The band gap of AlGa2InAs4 (Pm) is to be brought to 0.752 eV, within 0.010 eV, by adjusting the strain along [100] under uniaxial stress. Each setting is calculated with r2SCAN using VASP. Calculations are available only at the following settings: -1.5, -0.75, 0, +0.75 and +1.5 %.

At 0 %, the first run yields 0.647 eV. That falls short of the target, but one point alone does not indicate which way to go. A second run at +0.75 % gives 0.594 eV.

A straight line through the last two runs reaches the target at about -1.49 %. The nearest available setting is -1.5 %, which gives 0.756 eV. As this falls within the tolerance, the search is complete.

The following table gives each of these runs in turn, in the order in which they were carried out.

| strain (%) | band gap (eV) |
|---|---|
| 0 | 0.647 |
| 0.75 | 0.594 |
| -1.5 | 0.756 |